The question addressed was at what biaxial strain in the (0001) plane the mean nearest-neighbour distance of TaMoSe2S2 (P-6m2) would be 2.504 Å, with a tolerance of 0.002 Å. It was answered by a series of PBE+D3(BJ) calculations in the unnamed plane-wave code. Runs were possible only at the following settings: -2.4, -1.2, 0, +1.2 and +2.4 %.

At 0 %, the initial calculation yielded 2.496 Å.

The current value was too low, and because stretching a crystal usually moves its atoms apart, the search turned to the side this implied. At +1.2 % the result was 2.504 Å.

This met the target of 2.504 Å within the tolerance, and no further runs were made.